The task is to find, among 8 crystals of space group R3m that contain nitrogen, one whose minimum direct gap is 1.290 eV within 0.040 eV. Candidates are calculated one by one with LDA (VWN), using FLEUR. Geometries were taken from an earlier relaxation with PBEsol.

Each candidate's mean atomic mass is known beforehand and appears in the table below.

```
candidate,mean atomic mass (u)
AlBPN,20.7
Y2ScInN4,49.2
HfSi2N4,41.5
ScGaIn2N4,50.0
Y2ScGaN4,43.6
ScAl2InN4,33.7
Si2GeN4,26.4
ScAl2GaN4,28.1
```

Among crystals of space group R3m that contain nitrogen, a higher mean atomic mass has mostly gone together with a smaller minimum direct gap in earlier results, and the search makes use of this.

A first calculation, for AlBPN, yields a minimum direct gap of 1.613 eV. Being too high, the value points to a higher mean atomic mass. Accordingly, ScAl2GaN4 (28.1 u) is calculated next, giving 2.183 eV. Contrary to the rule of thumb, ScAl2GaN4 lies further from the target than the previous candidate. The mean atomic mass alone does not decide the outcome, and the search goes on. With the last value too high, Y2ScInN4 is taken next, as its mean atomic mass (49.2 u) is higher. The calculation yields 1.408 eV. Above the target as it is, this result calls for a crystal with a higher mean atomic mass. The choice falls on ScGaIn2N4, with 50.0 u, which gives 1.323 eV. The crystal sought is therefore this one, found within the tolerance of the target after four runs.